I want the minimum direct gap of SnO2 (P4_2/mnm) to come to 2.7 eV, within 0.1 eV, and I search for the biaxial strain in the (110) plane that achieves this with G0W0@PBE calculations in VASP 6.6.1. All calculations start from structures relaxed with another method, PBEsol. I can only run the calculations at -1.2, 0, +1.2 and +2.4 %, so the answer must be picked from these settings.

I begin with 0 %, which yields 2.3 eV. I am below the target and do not yet know in which direction to go. At +1.2 % I get 2.0 eV. According to a linear estimate from the last two runs, about -1.6 % should hit the target. The nearest available choice is -1.2 %. It yields 2.7 eV. At -1.2 % I get 2.7 eV, which meets the target of 2.7 eV. The search took three runs.